Finding the pressure that sets the band gap of BeS (zinc blende)

At what pressure does the band gap of BeS (zinc blende) reach 2.86 eV, to within 0.01 eV? We answer this with calculations using PBEsol in the unnamed code. The settings at which a run can be made are -2, -1, 0, 0.9, 2.1, 4.5, 9, 15, 22.5 and 30 GPa, and none besides.

At -1 GPa the calculation gives 2.93 eV. The value is above the target. One run alone does not show the direction to move in, so we try 0 GPa next and obtain 2.91 eV.

A straight line through the last two runs reaches the target at about 2.50 GPa. The nearest available setting is 2.1 GPa, which gives 2.86 eV. This meets the target of 2.86 eV within the tolerance, and the search ends after three runs.

For reference, the following table gathers every run made in this exercise, in the order performed.

| pressure (GPa) | band gap (eV) |
|---|---|
| -1 | 2.93 |
| 0 | 2.91 |
| 2.1 | 2.86 |